**Choosing the biaxial strain in the (0001) plane for a desired density in CdAs2O6 (P-31m)**

The target is a density of 5.76 g/cm³ for CdAs2O6 (P-31m), with a tolerance of 0.01 g/cm³, and the setting to be varied is the biaxial strain in the (0001) plane. The calculations are done with PET-OMAD-S in UPET. For this question, the available settings are 0, +1, +2 and +3 %. Runs at any setting in between cannot be made.

Starting at +2 %, the calculation returns 5.70 g/cm³. So far the value is too low. Since stretching a crystal usually lowers its density, the next setting should lie on the side that corrects this, and +1 % was chosen. It gave 5.77 g/cm³. With this result the target of 5.76 g/cm³ is met within the tolerance, and the search ends.